The mean nearest-neighbour distance of WMoSe4 (single layer) is to be brought to 2.4569 Å, with a tolerance of 0.0040 Å, by varying the share of Se replaced by S. All values are obtained from MACE-MPA-0 calculations in MACE 0.3.16. Only a limited set of settings is available for the calculations, namely 0, 37.5, 62.5, 75 and 100 %.

At 0 %, the calculation yields 2.5411 Å.

The first run was made at the extreme setting, and the value obtained is too high. Only settings on one side remain, so 37.5 % is taken next. It gives 2.4671 Å.

The target has been approached but not reached. Continuing in the same direction, 62.5 % is chosen, and 2.4452 Å is obtained.

The search is ended without success. Although 2.4569 Å is bracketed by the results for 37.5 % and 62.5 %, both lie outside the tolerance. The best available setting is 37.5 %, with 2.4671 Å, while interpolation suggests that the target would be reached at about 49 %.